At which biaxial strain in the (010) plane does the density of TiW (Cmmm) come to 11.786 g/cm³, within 0.020 g/cm³? Calculations with PBE in CP2K 2026.2 answer the question. For this question, the data set offers runs at 0, +1, +2 and +3 % and nowhere else.

We start at 0 % and obtain 11.908 g/cm³. So far the result is too high. Because stretching a crystal usually lowers its density, the next run uses +1 % and obtains 11.796 g/cm³. With this result inside the tolerance, the search is complete.